Wanted is the biaxial strain in the (001) plane at which the effective electron mass of Li2CN2 (I4/mmm) comes to 0.74 mₑ, give or take 0.01 mₑ. The answer comes from calculations with PBEsol in ABINIT 10.8.3. The available settings are limited to -3, -1.5, 0, +1.5 and +3 %.

The search starts at −3 %. The result is 0.69 mₑ.

The first run used an end setting. Its result is too low. So the remaining candidates all lie on one side. The run at −1.5 % comes next. It yields 0.71 mₑ.

The value moved the right way but is still short of the target. Going on to +1.5 % gives 0.77 mₑ.

Joined by a straight line, the last two runs reach the target at about 0.0 %. So the next run is at 0 %, the nearest setting available. It gives 0.74 mₑ.

The result is close enough to the target. No further runs are needed.

The following table gives all runs in sequence.

<table>
<tr><th>strain (%)</th><th>electron mass (mₑ)</th></tr>
<tr><td>−3</td><td>0.69</td></tr>
<tr><td>−1.5</td><td>0.71</td></tr>
<tr><td>1.5</td><td>0.77</td></tr>
<tr><td>0</td><td>0.74</td></tr>
</table>